## Finding the pressure that gives C (R-3m) its desired lattice parameter c

At which pressure does the lattice parameter c of C (R-3m) reach 18.8969 Å, within 0.0800 Å? Calculations with GFN1-xTB in tblite 0.8.0 are used to answer this question. Within this study, a crystal can be computed at 0, 1, 2, 3 and 4 GPa only.

At 1 GPa, the starting point, the calculation returns 19.3346 Å. It is well established that pressure usually shortens the lattice parameters. As the current result was too high, the setting 3 GPa was the sensible next choice, and it returned 18.5642 Å. A linear estimate from the two most recent results points to roughly 2.1 GPa. The closest setting that can be used is 2 GPa, and it yields 18.9017 Å. The result falls within the tolerance, which concludes the search.